Which of 11 films with (100) faces that contain oxygen has an electron affinity of 3.9 eV within 0.1 eV? Electron affinity is calculated one candidate at a time with PBEsol in Quantum ESPRESSO 7.5. Prior structure relaxation: PBE. Each candidate's band gap is already known from earlier calculations:

```
candidate,crystal structure,film,band gap (eV)
AlNO4(100),I-4,9.2 Å,2.7
CO2(100),P4_12_12,8.2 Å,5.0
Zr2Ti2SeO7(100),–,"8 Å, Se at the surface",2.5
ZrTiO4(100),I-4m2,7.8 Å,2.9
ZrO2(100),P4_2/nmc,7.2 Å,3.5
Nb2O5(100),C2/m,12.9 Å,1.6
LaNbSi2O8(100),I-4m2,10.4 Å,2.4
Al3InO6(100),–,"12 Å, In at the surface",3.0
Hf2SO3(100),–,"10 Å, S at the surface",2.0
MgGeO3(100),C2/m,11.6 Å,1.7
LiNO2(100),Imm2,9.9 Å,2.6
```

Among films with (100) faces that contain oxygen, those with a larger band gap have mostly had a smaller electron affinity in earlier results, which guides the search.

AlNO4(100) first. Its electron affinity comes out as 4.6 eV. The result is too high, which points to a larger band gap. The next candidate is therefore ZrO2(100), with a band gap of 3.5 eV, and it gives 2.5 eV. By a straight line through the last two results, the target lies near a band gap of 3.0 eV. Al3InO6(100), at 3.0 eV, comes nearest and gives 3.6 eV. A straight line through the last two results gives a band gap of about 2.9 eV. The nearest candidate left, ZrTiO4(100) with 2.9 eV, gives 3.9 eV. This crystal is the one looked for, and the search ends here.